Screening crystals of three elements for a specified effective hole mass

The task is to find, among 12 crystals of three elements, a crystal with an effective hole mass of 0.60 mₑ within 0.04 mₑ. We use PBE+D3(BJ) in VASP 6.6.1 and treat the candidates one by one.

The table below lists the band gap for every candidate, taken from earlier calculations.

```
candidate         band gap (eV)
YSb3Te6 (R3m)               0.3
ZnCd3Se4 (I-42m)            0.7
Mo2SeS3 (P2_1/m)            0.7
BiIO (P4/nmm)               1.6
ZrHf3S8 (P-3m1)             0.8
CdHgCl4 (C2/m)              2.3
LiAuO (Fddd)                0.5
NbBiC2 (R3m)                0.3
K2AuF5 (Cmcm)               0.7
SiSn3S8 (P-3m1)             0.9
MoSeS (P6_3mc)              0.7
HfSn4S10 (P-3m1)            1.1
```

Within crystals of three elements, a crystal with a larger band gap mostly also has a larger effective hole mass, according to earlier results. The choice of the next candidate rests on this.

We take CdHgCl4 first and obtain an effective hole mass of 1.28 mₑ. Since the result exceeds the target, the next candidate has a smaller band gap. We take BiIO (1.6 eV) and find 0.62 mₑ. With this crystal the search reaches its goal. It takes two runs in all.